PBE calculations in GPAW 26.7.0 are used to find the thickness of a film with (11-20) faces at which CsKPtBr3Cl3 (R3m) has an electron affinity of 4.991 eV, to within 0.008 eV. The available settings are 3.7, 7.5, 11.2 and 15 Å, and no runs can be made at other values.

First run at 7.5 Å: 4.734 eV. Below target. To find the direction, a second run at 15 Å: 4.994 eV. This meets the target within the tolerance, and no further runs are needed.